**Band gap of GaIn5Se5S (P3m1) and the strain along [1-100] under uniaxial stress required for a given value**

The band gap of GaIn5Se5S (P3m1) is to be brought to 0.528 eV, within 0.020 eV, by adjusting the strain along [1-100] under uniaxial stress. Each run is an r2SCAN+D3(BJ) calculation in GPAW. All structures used here had first been relaxed with PBE+D3(BJ). Runs can be performed only at -1.5, 0, +1.5 and +3 %.

The search begins at 0 %, which gives 0.646 eV. The value exceeds the target. As one run does not reveal the direction, +3 % is tried next, giving 0.418 eV. A straight line through the last two runs reaches the target at about +1.6 %. The nearest available setting, +1.5 %, gives 0.536 eV. That result lies within the tolerance, and the search is complete.

Table of runs, in order of execution:

```
strain (%)  band gap (eV)
0                   0.646
3                   0.418
1.5                 0.536
```